Here the question is which crystal among 11 crystals that contain tantalum reaches a formation energy of -0.74 eV/atom, within 0.03 eV/atom. We calculate the formation energy candidate by candidate with r2SCAN+SOC in the unnamed code.

The table below lists the volume per atom of every candidate, taken from earlier calculations.

```
candidate  structure  volume per atom (Å³)
TiTaCu2        P-6m2                14.777
HfTaVN3          P-6                10.964
Ta3MoSi2        Fmm2                15.620
TiTa2Si6        C222                14.246
Ta5Nb           R-3m                18.526
TaVGe         P4/nmm                15.152
Ti2Ta           Cmcm                17.553
TaNbP2          Pmma                16.091
TaNbC2        P4/mmm                11.169
HfTaVC3         Imm2                10.868
TiTa            Cmmm                17.514
```

Earlier results for crystals that contain tantalum show that those with a larger volume per atom mostly have a higher formation energy, and we use this to guide the choice of candidates. We begin the search with HfTaVN3, obtaining a formation energy of -1.27 eV/atom. The result lies below the target. Following the rule of thumb, we pick a crystal whose volume per atom is larger, namely TiTa2Si6 (14.246 Å³), and obtain -0.50 eV/atom. Too high. A crystal with a smaller volume per atom should bring us closer, so we try TaNbC2 with 11.169 Å³, which gives -0.72 eV/atom. This matches the target of -0.74 eV/atom, so the search stops after three runs.